Among 12 crystals that contain niobium, I looked for one with a formation energy of -1.192 eV/atom, within 0.040 eV/atom, calculating one at a time with PBE+D3(BJ) in GPAW 26.7.0. Earlier calculations already give the mean nearest-neighbour distance of every candidate, listed below.

```
candidate   structure  mean nearest-neighbour distance (Å)
NbS2         P6_3/mmc                               2.4646
NbCl4            C2/m                               2.3748
NbCl5          P2_1/c                               2.2922
NbAlBi2Cl2       P2/m                               2.6648
Nb2ReWS8        P-6m2                               2.4282
NbGaSe4          P2/m                               2.5594
NbWMo2Se8       P-6m2                               2.5440
NbPt3Se8         P2/m                               2.5365
NbS2        CdI2 type                               2.4668
NbReW2S8         P3m1                               2.4148
KNbSb2O6         P4mm                               2.0781
NbSnS4           C2/m                               2.4902
```

Among crystals that contain niobium, a larger mean nearest-neighbour distance has mostly gone with a higher formation energy in earlier results. That steered which candidate I picked next.

First up was KNbSb2O6, with a result of -1.709 eV/atom.

That is too low, so the next candidate needed a larger mean nearest-neighbour distance: NbCl5, with 2.2922 Å. It gave -1.343 eV/atom.

Drawing a straight line through the last two points suggests a mean nearest-neighbour distance of roughly 2.3805 Å. The closest remaining candidate is NbCl4, at 2.3748 Å, which gave -1.415 eV/atom.

Contrary to the rule of thumb, NbCl4 ended up further from the target, so other things besides the mean nearest-neighbour distance matter too. To bring the value up, I chose NbS2 (P6_3/mmc), with a larger mean nearest-neighbour distance of 2.4646 Å, and it gave -1.182 eV/atom.

That matches the target of -1.192 eV/atom, so the search among the crystals ended here after four runs.